**Finding the number of layers at which WSeS (P6_3mc) has the wanted energy above the bulk**

At which number of layers does WSeS (P6_3mc) reach an energy above the bulk of 0.66 J/m², within 0.01 J/m²? We settle this with PBE+D3(BJ) calculations done in VASP. The setup allows runs at 1, 2, 3 and 4 layers only, and nothing in between.

The search begins at 1 layer, with a result of 0.59 J/m². The first run already used the setting at the end of the range, and its value came out too low. Only settings on one side remain, so the next run used 3 layers, which gave 0.66 J/m². The value is within the tolerance, and we stopped the search at this point, after two runs in total.